At which share of S replaced by Se does the lattice parameter a of S (Pm-3m) come to 2.7584 Å, within 0.0100 Å? We determine this with LDA in GPAW. The available settings are 0, 25, 75 and 100 %, and no others.

The first run, at 75 %, gives 2.7117 Å. The result falls short of the target, but one run alone does not indicate the direction. A second run at 25 % gives 2.5931 Å. A linear estimate from the last two runs places the target near 95 %. We run at 100 %, the closest setting available, and obtain 2.7653 Å. The result meets the target within the tolerance, and the search stops after three runs.